Among 11 crystals of two elements, which one has a net spin moment per atom of 1.15 μB, within 0.06 μB? To answer this, we calculate the net spin moment per atom with AM05 in SIESTA 5.4.2, one candidate after another. The crystal structures had been relaxed beforehand with PBE. Each candidate's density of states near the Fermi level is available from earlier calculations. These values appear in the table that follows.

```
candidate           DOS within 0.2 eV of the Fermi level (states/eV per atom)
MnAu2 (I4/mmm)                                                           0.33
Ni3Pd (Cu3Au type)                                                       1.78
CoRh (R-3m)                                                              1.53
Co3Cu5 (P-6m2)                                                           1.34
FePd (R-3m)                                                              0.95
Fe4Co (I4/mmm)                                                           0.60
Mg7Ti (P-6m2)                                                            0.68
FeNi2 (I4/mmm)                                                           0.88
Co3W (P6_3/mmc)                                                          1.01
MnGa (P4/mmm)                                                            0.51
CoPd3 (Cu3Au type)                                                       1.70
```

We draw on earlier results for crystals of two elements. In these, a higher density of states near the Fermi level usually comes with a smaller net spin moment per atom. The search is guided accordingly.

A first calculation, for FeNi2, gives a net spin moment per atom of 1.28 μB.

The result lies above the target. We therefore turn to a crystal with a higher density of states near the Fermi level: FePd, at 0.95 states/eV per atom. Its value is 1.63 μB.

This result for FePd runs against the rule of thumb. Other factors besides the density of states near the Fermi level play a part. The search proceeds. Since the result was too high, we chose CoRh, with a higher density of states near the Fermi level (1.53 states/eV per atom). Its result was 1.13 μB.

The search is complete after three runs. This is the crystal sought.